Question: which of 14 crystals that contain arsenic reaches a Debye temperature of 320.5 K, to within 10.0 K? Candidates are run one after another with MACE-MPA-0 in MACE 0.3.16. Earlier calculations give the mean nearest-neighbour distance of each candidate, listed below.

\begin{tabular}{lrr}
\hline
candidate & structure & mean nearest-neighbour distance (Å) \\
\hline
Al3InSb3As & R3m & 2.6084 \\
TaNbMo2As8 & Pm & 2.5945 \\
VCoAs2 & Pmn2\_1 & 2.3953 \\
AlGa2As3 & P3m1 & 2.4788 \\
GaIn4As2P3 & R3m & 2.5701 \\
GaIn3SbAs3 & Pmm2 & 2.6304 \\
TiNbAsC & P4/mmm & 2.3921 \\
NaAs & P4/mmm & 2.9982 \\
Ga3InAs4 & Cm & 2.5099 \\
Ga2AgAsSe2 & I-4m2 & 2.5156 \\
Al5As4P & Imm2 & 2.4376 \\
PtGeAs & half-Heusler & 2.6460 \\
Ga5Sb4As & Imm2 & 2.6122 \\
Ta3Nb3As2P4 & Cm & 2.5302 \\
\hline
\end{tabular}

Among crystals that contain arsenic, a larger mean nearest-neighbour distance has mostly gone with a lower Debye temperature in earlier results, and the search uses that as a guide. The search begins with GaIn3SbAs3, at 213.1 K. The result is below the target, so the next candidate should have a smaller mean nearest-neighbour distance. AlGa2As3, with 2.4788 Å, comes out at 315.5 K. This crystal is the one we were after, and the search ends.